The task was to find the biaxial strain in the (001) plane at which the minimum direct gap of Zn3CdO4 (Cm) reached 0.30 eV, within 0.01 eV. This was determined with PBE calculations in VASP. No runs could be made outside the settings 0, +0.75, +1.5 and +2.25 %.

Run one was done at 0 % and gave 0.36 eV.

The initial setting was at one end of the range, and the result was too high. All remaining candidates lay on one side of it. The next run used +0.75 % and gave 0.33 eV.

A linear estimate from the last two results put the target at about +1.50 %. The run was made at +1.5 %, the closest setting, and gave 0.30 eV.

This satisfied the target value, 0.30 eV, within the tolerance. The search was stopped after three runs.